Among 13 crystals of four elements, I looked for one with a band gap of 3.10 eV, within 0.20 eV, calculating the band gap with HLE16 in VASP 6.6.1 for one candidate at a time. All structures had first been relaxed with HSE06, and the calculations were made on those. Each candidate's mean atomic mass, known in advance, is given below:

| candidate | mean atomic mass (u) |
|---|---|
| Pb4TeSeS2 (P2/m) | 137.44 |
| SiGe2Sn3N8 (Cm) | 45.82 |
| TiZn2SnO6 (R3) | 39.33 |
| BaSr3Sb2O (I4mm) | 94.24 |
| Zn2GeSnO6 (R3) | 41.81 |
| Cd2Cu3AgI8 (C2) | 109.89 |
| AlGaAsP (Pmm2) | 50.65 |
| Li6PIO5 (F-43m) | 21.50 |
| CdCu2SiTe4 (I-42m) | 97.25 |
| LaAlAu2O4 (C2/m) | 77.98 |
| Li6PBrO5 (F-43m) | 17.89 |
| B8SbAsP6 (Amm2) | 29.31 |
| HfZn2SnO6 (R3) | 52.40 |

The search was guided by a trend seen in earlier results for crystals of four elements, namely that a higher mean atomic mass mostly comes with a smaller band gap.

The first calculation, for Li6PBrO5, gave 6.81 eV. Since this exceeds the target, I turned to a crystal with a higher mean atomic mass, namely BaSr3Sb2O (94.24 u), and obtained 1.55 eV. The last two results, taken on a straight line, point to a mean atomic mass of about 71.74 u. With 77.98 u, LaAlAu2O4 comes nearest of the remaining candidates, and its result was 1.55 eV. To bring the value up, the next crystal needed a lower mean atomic mass. I took SiGe2Sn3N8, with 45.82 u, and the result was 1.00 eV. The value for SiGe2Sn3N8 departed from the target rather than approaching it. The mean atomic mass therefore cannot be all that matters, but the search continued. To bring the value up, the next crystal needed a lower mean atomic mass. I took Li6PIO5, with 21.50 u, and the result was 6.66 eV. A straight line through the last two results puts the target at a mean atomic mass of about 36.80 u. Of the candidates left, TiZn2SnO6 comes nearest, at 39.33 u, and it gave 3.08 eV. This crystal is therefore the one sought, found after six runs.